For ZrTiPd2Sn2 (P-4m2), we seek the pressure that brings the lattice parameter c to 6.15 Å, allowing a deviation of 0.01 Å. The values come from VASP calculations with PBEsol. Calculations are available at 0, 2, 4 and 6 GPa and at no other settings.

We begin at 0 GPa, where the calculation yields 6.23 Å. It is known that pressure usually shortens the lattice parameters. Given a value that is too high, the search turns to 4 GPa, where the result is 6.17 Å. Fitting a straight line to the last two runs gives an estimate of about 5.3 GPa for the target. With 6 GPa as the nearest available setting, the result is 6.14 Å. This lies within the tolerance of the target, and the search ends after three runs.